**Finding a crystal with a chosen volume per atom among crystals that contain cobalt**

Which of 12 crystals that contain cobalt has a volume per atom of 9.24 Å³, within 0.09 Å³? The volume per atom is calculated for one candidate at a time with PBEsol in VASP. Below, each candidate is listed with its mean atomic mass, which is known beforehand.

```
candidate           mean atomic mass (u)
TiAl4CoNi2 (Pmmm)                     42
Fe4Co2NiPd (P4mm)                     63
CoNiSi2 (P2_1)                        43
La4Co3O10 (I4/mmm)                    52
FeCo2Ni (I-4m2)                       58
FeCoNi3Pt3 (P-4m2)                   110
Co3W3SiGe2 (P-6)                     100
MnCo3 (P4/mmm)                        58
CoNi2Ru (F-43m)                       69
FeCo2O4 (spinel)                      34
CoPtGe2 (P2_1)                       100
Co3Ag (P-6m2)                         71
```

In earlier results for crystals that contain cobalt, mean atomic mass and volume per atom have mostly risen together, a higher mean atomic mass going with a larger volume per atom. This helps decide which candidate to try. For the first candidate, FeCo2Ni, the result is 10.56 Å³. Since the value is too high, the search turns to a lower mean atomic mass, choosing TiAl4CoNi2 (42 u). It gives 12.72 Å³. Contrary to the rule of thumb, TiAl4CoNi2 took the value further from the target. The mean atomic mass is evidently not the only factor, and the search goes on. Since the value is too high, the search turns to a lower mean atomic mass, choosing FeCo2O4 (34 u). It gives 9.24 Å³. That matches the target of 9.24 Å³, and the search stops with this crystal.